Among 12 crystals of space group P3m1, the aim was to find one whose shear modulus is 26 GPa, give or take 2 GPa. Each candidate was calculated in turn with SevenNet-0, using SevenNet. Here are the mean nearest-neighbour distances of the candidates, as known from previous calculations:

| candidate | mean nearest-neighbour distance (Å) |
|---|---|
| LaGdO3 | 2.3672 |
| Al3CuAg | 2.5420 |
| Zn2TeSe | 2.5442 |
| Mg3HgSeS3 | 2.5133 |
| Cd2TeS | 2.6501 |
| TaSi3C4 | 1.9093 |
| GaIn2Sb2As | 2.7042 |
| Co3Pt4Sn4 | 2.6217 |
| AlGa2P3 | 2.3827 |
| Si2Ge3Sn3 | 2.5619 |
| Co3Cu4Pt | 2.5150 |
| ZnCo3Si5 | 2.3041 |

For crystals of space group P3m1, previous results suggest that where the mean nearest-neighbour distance is larger, the shear modulus is mostly lower. I let that guide the search. The first candidate was Co3Pt4Sn4, with a shear modulus of 8 GPa. Being below the target, this pointed towards a smaller mean nearest-neighbour distance, so I took Mg3HgSeS3 next, with a mean nearest-neighbour distance of 2.5133 Å, and got 16 GPa. Going by a straight line through the last two results, the target should lie at a mean nearest-neighbour distance near 2.3778 Å. I chose AlGa2P3 (2.3827 Å), the closest of those not yet tried, and got 29 GPa. I've come to the end of the search without finding a match. Going by the results so far and the rule we've been searching by, the crystal we want should have a mean nearest-neighbour distance between 2.3827 Å and 2.5133 Å, but none of the candidates I haven't yet tried falls in that range. Over three runs in all, the nearest I got was AlGa2P3, at 29 GPa.